# The volume per atom of C (diamond) versus the share of C replaced by Si, and where it meets the target

Using PBE in CP2K 2026.2, I searched for the share of C replaced by Si at which C (diamond) has a volume per atom of 20.1 Å³, within 0.7 Å³. Runs were only possible at 0, 37.5, 62.5, 87.5 and 100 %, so the answer is limited to those points.

A first run at 62.5 % yields 12.6 Å³. That is too low, and one run doesn't show which way to go, so the second run is at 87.5 %. It gives 17.5 Å³.

Still short of the target after a step the right way, so the run goes on to 100 %. It gives 20.4 Å³. That matches 20.1 Å³ within tolerance, so the search is done.

Here are all the runs described above, in the order I made them:

```
share replaced (%)  volume per atom (Å³)
62.5                                12.6
87.5                                17.5
100                                 20.4
```